Selecting from crystals of space group I-42d by band gap

Our task is to find, among 12 crystals of space group I-42d, a crystal with a band gap of 1.9 eV, within 0.1 eV. Each candidate is calculated in turn with SG4, using VASP. From earlier calculations we already know the volume per atom of each candidate, as listed in the following table.

| candidate | volume per atom (Å³) |
|---|---|
| MgGeBi2 | 33.80 |
| Zn2GeO4 | 12.09 |
| Mg2GeO4 | 12.03 |
| CdPbP2 | 26.40 |
| Cd2GeO4 | 14.41 |
| MgGeP2 | 21.72 |
| CuSiP2 | 17.38 |
| MgGeN2 | 11.69 |
| MgGeAs2 | 24.46 |
| MgGeSb2 | 30.93 |
| ZnSnP2 | 22.16 |
| CdPbAs2 | 29.42 |

Since earlier results for crystals of space group I-42d mostly pair a larger volume per atom with a smaller band gap, we can use the volume per atom to steer the search among these candidates. For the first candidate, CdPbP2, the band gap comes to 0.0 eV. Since the value is too low, the search turns to a smaller volume per atom, choosing Zn2GeO4 (12.09 Å³). It gives 1.9 eV. This crystal thus meets the target of 1.9 eV within the tolerance, and the search is complete after two runs.